# The strain along [100] under uniaxial stress that gives Y2Ru2SiGe (Pmn2_1) a chosen volume per atom

Runs with PET-OMat-S in UPET 0.3.1 determine the strain along [100] under uniaxial stress at which Y2Ru2SiGe (Pmn2_1) has a volume per atom of 18.532 Å³, within 0.004 Å³. Only the settings 0, +0.5, +1 and +1.5 % are available for this search.

A first run at 0 % returns 18.450 Å³. The current value is too low. It is known that stretching a crystal usually gives it more volume. This points the search to +0.5 %, and the run there gives 18.475 Å³.

A linear estimate from the last two runs puts the target near +1.64 %. The run at +1.5 %, the closest setting available, gives 18.533 Å³. The value falls within the tolerance of the target, which ends the search.